Screening elemental crystals by estimated Vickers hardness

Using UPET 0.3.1 with PET-OMat-S, the estimated Vickers hardness is calculated for one candidate at a time, to find which of 13 elemental crystals has a value of 75.22 GPa, within 3.00 GPa. Earlier calculations give the volume per atom for every candidate, as shown in the following table.

| candidate | volume per atom (Å³) |
|---|---|
| C (Ia-3) | 5.635 |
| C (diamond) | 5.706 |
| Si (Ia-3) | 18.420 |
| Sn (diamond) | 36.831 |
| Si (C2/m) | 21.235 |
| Sn (P6_3/mmc) | 36.798 |
| Ge (diamond) | 23.992 |
| Si (Cmcm) | 22.013 |
| C (P4_32_12) | 5.665 |
| Si (R-3) | 18.246 |
| C (R-3) | 5.673 |
| Ge (Ia-3) | 21.802 |
| Si (diamond) | 20.423 |

For elemental crystals, previous calculations suggest that a larger volume per atom usually goes together with a smaller value of the estimated Vickers hardness. The search made use of this trend.

The search starts with Si (Ia-3), which gives 7.69 GPa. Since the result is below the target, a crystal with a smaller volume per atom is chosen next. This is C (Ia-3), whose volume per atom is 5.635 Å³, and it gives 79.87 GPa. A linear estimate points to a volume per atom of about 6.459 Å³. Among the remaining crystals, C (diamond) is closest (5.706 Å³). For it, 74.47 GPa is found. This result is close enough to the target of 75.22 GPa, so the search ends with this crystal after three runs.